Sought is a crystal among 12 crystals of three elements whose effective electron mass is 0.377 mₑ (within 0.040 mₑ). Candidates are calculated one after the other with PBE, using GPAW. The calculations were done on structures that had previously been relaxed with PBEsol.

The band gap of each candidate, known from earlier calculations, is listed in the table below.

<table>
<tr><th>candidate</th><th>band gap (eV)</th></tr>
<tr><td>CaSi6N8 (Imm2)</td><td>3.207</td></tr>
<tr><td>ScInO3 (P6_3/mmc)</td><td>2.444</td></tr>
<tr><td>BPSe4 (I-4)</td><td>0.970</td></tr>
<tr><td>Cd3SeS2 (P31m)</td><td>0.947</td></tr>
<tr><td>BeHg3S4 (P-43m)</td><td>0.481</td></tr>
<tr><td>Hf2Se3S (C2)</td><td>1.684</td></tr>
<tr><td>RbInS2 (I-42d)</td><td>1.962</td></tr>
<tr><td>Al7GaN8 (P3m1)</td><td>3.615</td></tr>
<tr><td>CdHgS2 (Pmn2_1)</td><td>0.373</td></tr>
<tr><td>MgSnO3 (cubic perovskite)</td><td>1.004</td></tr>
<tr><td>In4SeS3 (Pm)</td><td>0.747</td></tr>
<tr><td>Hf2GeO6 (C2)</td><td>4.121</td></tr>
</table>

Among crystals of three elements, a larger band gap has mostly been found together with a larger effective electron mass in earlier results. The choice of the next candidate was guided by this.

A first calculation for CdHgS2 yields 0.055 mₑ. The result is below the target. MgSnO3, whose band gap is larger (1.004 eV), is calculated next, and 0.230 mₑ is obtained. Fitting a straight line to the last two results gives a band gap of about 1.534 eV. So Hf2Se3S is next, at 1.684 eV. Its result is 1.116 mₑ. Search outcome: no match. According to the guiding rule and the values computed so far, the wanted crystal should have a band gap in the range 1.004 eV to 1.684 eV. No candidate left untested falls within this range. The closest value, 0.230 mₑ, was given by MgSnO3.